We search 11 crystals of space group P4/mmm for a transverse speed of sound of 1.52 km/s, within 0.10 km/s. One candidate is calculated at a time, with optB88-vdW in CP2K 2026.2. For each candidate, the mean nearest-neighbour distance is known from earlier calculations. The table shows these values.

| candidate | mean nearest-neighbour distance (Å) |
|---|---|
| CdPbSe2 | 3.020 |
| HfTiC2 | 2.249 |
| HfTaC2 | 2.267 |
| CsSnI2Cl | 3.224 |
| Na2ClF | 2.622 |
| TaNbC2 | 2.238 |
| HfTiCN | 2.210 |
| SnPbTeS | 3.142 |
| AuPt | 2.850 |
| TiTaC2 | 2.201 |
| CsSnICl2 | 3.120 |

In earlier results for crystals of space group P4/mmm, the mean nearest-neighbour distance and the transverse speed of sound mostly move in opposite directions. A larger mean nearest-neighbour distance points to a lower transverse speed of sound. This guides the search.

First we calculate HfTiC2. The transverse speed of sound is 4.45 km/s. The result is above the target. Next is SnPbTeS, whose mean nearest-neighbour distance is larger, at 3.142 Å. It gives 2.02 km/s. Too high. We pick a candidate with a larger mean nearest-neighbour distance, CsSnI2Cl (3.224 Å). The result is 1.47 km/s. This crystal is the match. The search took three runs.